## Matching a desired estimated Vickers hardness within crystals that contain nitrogen

We search 10 crystals that contain nitrogen for an estimated Vickers hardness of 12.72 GPa within 0.30 GPa. The estimated Vickers hardness of each candidate is calculated separately with PET-MAD-S 1.6 in UPET.

Previous calculations give the formation energy of all candidates. They are shown in the following table.

```
candidate         formation energy (eV/atom)
GaB4N5 (R3m)                           -0.94
Al2GaIn2N5 (R3m)                       -0.73
AlGa4As4N (R3m)                        -0.36
Ga2InN3 (P3m1)                         -0.41
AlGa4P4N (Cm)                          -0.52
Al2In4PN5 (P3m1)                       -0.38
Ga6AsN5 (P31m)                         -0.47
Ga2PN (P-4m2)                          -0.39
Al3In3PN5 (P3m1)                       -0.61
In6AsN5 (Cm)                           -0.05
```

Earlier results are available for crystals that contain nitrogen. They show that the estimated Vickers hardness mostly falls as the formation energy rises, so a higher formation energy points to a lower estimated Vickers hardness. This guides the selection.

1. Starting with GaB4N5, the result is 36.40 GPa.
2. This result is too high, so the next candidate should have a higher formation energy. It is AlGa4As4N, with a formation energy of -0.36 eV/atom, and gives 3.58 GPa.
3. A straight line through the last two results puts the target at a formation energy of about -0.52 eV/atom. Of the remaining candidates, AlGa4P4N comes nearest, with -0.52 eV/atom. It gives 8.74 GPa.
4. A linear estimate gives a formation energy of about -0.64 eV/atom. Among the remaining candidates, Al3In3PN5 comes closest at -0.61 eV/atom. It gives 8.60 GPa.
5. Against expectation, the result for Al3In3PN5 is further from the target. The formation energy gives only a rough guide. Since the value is too low, Al2GaIn2N5 is taken next for its lower formation energy of -0.73 eV/atom. The result is 12.63 GPa.

This crystal meets the target within the tolerance. The search is complete.